**Finding the wanted bulk modulus among crystals that contain cadmium**

Which of 12 crystals that contain cadmium has a bulk modulus of 43.3 GPa, to within 2.0 GPa? I answer it with PBE in the unnamed plane-wave code, one candidate after another.

The table below lists the mean nearest-neighbour distance of each candidate from earlier calculations.

| candidate | structure | mean nearest-neighbour distance (Å) |
|---|---|---|
| Zn2Cd2SiGeS8 | C2/m | 2.397 |
| SrCd3O4 | Pm-3m | 2.440 |
| HfCd2O4 | Pbam | 2.147 |
| CdPbSe2 | R-3m | 2.960 |
| BaMgCd4Sb4 | P2/m | 2.980 |
| CrAlCdS4 | Imma | 2.444 |
| CdSn3Te4 | Pm-3m | 3.167 |
| Mg2CdHgSe4 | Pmm2 | 2.623 |
| MnCdTe2 | P4/mmm | 2.982 |
| CdTe | P3_221 | 2.893 |
| Mg2ZnCdTe4 | Pm | 2.756 |
| CdHg5Te6 | Pm | 2.874 |

Earlier results for crystals that contain cadmium show that those with a larger mean nearest-neighbour distance mostly have a lower bulk modulus, and I use that to guide the choice.

1. I start with SrCd3O4, which gives 109.9 GPa.
2. Since the result lies above the target, I pick CdSn3Te4, whose mean nearest-neighbour distance is larger at 3.167 Å. It gives 41.7 GPa.

That is within the tolerance, so this is the crystal the search was for.